# Screening crystals of the WC type for a target mean nearest-neighbour distance

We want to find, among 12 crystals of the WC type, one whose mean nearest-neighbour distance is 2.47 Å to within 0.02 Å. Each candidate is calculated in turn with SevenNet-0 in SevenNet. The following table lists the mean atomic mass of all candidates, which is already available.

```
candidate  mean atomic mass (u)
TiS                        40.0
NiCu                       61.1
BeAl                       18.0
NbNi                       75.8
CoRh                       80.9
HfTe                      153.0
HfS                       105.3
HfAl                      102.7
RuW                       142.5
ZrHf                      134.9
NbP                        61.9
CoOs                      124.6
```

To pick candidates, we rely on what earlier results for crystals of the WC type show: those with a higher mean atomic mass mostly also have a larger mean nearest-neighbour distance.

1. A first calculation for NiCu gives a mean nearest-neighbour distance of 2.50 Å.
2. The target lies below this value. The next crystal should have a lower mean atomic mass, and TiS, at 40.0 u, is chosen. Its result is 2.48 Å.

This is the crystal we were looking for, so the search ends here, after two runs.